# Finding a crystal with a set net spin moment per atom among crystals that contain palladium

This brief looks among 11 crystals that contain palladium for one with a net spin moment per atom of 0.77 μB, with a tolerance of 0.03 μB. Runs use TPSS in VASP, one candidate at a time. All calculations start from structures relaxed with PBEsol.

Earlier calculations give the density of states near the Fermi level of each candidate:

```
candidate,structure,DOS within 0.2 eV of the Fermi level (states/eV per atom)
CoPd3,Cu3Au type,1.6
CoNi2Pd,P-6m2,1.2
MnFePdPt,Pmmm,1.0
FeCoNiPd,Pmmm,0.5
CoNi2Pd,Pmm2,1.3
Fe2Pd3Pt3,P4mm,0.9
FePd,NiAs type,0.8
FePd,P-3m1,0.9
CoNi6Pd,Pmm2,1.6
MnNiPdPt,Pmmm,0.8
CoPd,WC type,1.0
```

For crystals that contain palladium, earlier results show density of states near the Fermi level and net spin moment per atom mostly moving in opposite directions: a higher density of states near the Fermi level usually means a smaller net spin moment per atom. I pick candidates accordingly. My first run is for FePd (P-3m1). The net spin moment per atom is 1.58 μB. Above the target, so the next candidate should have a higher density of states near the Fermi level. CoPd3, at 1.6 states/eV per atom, gives 0.79 μB. This crystal fits the requirement. Search complete.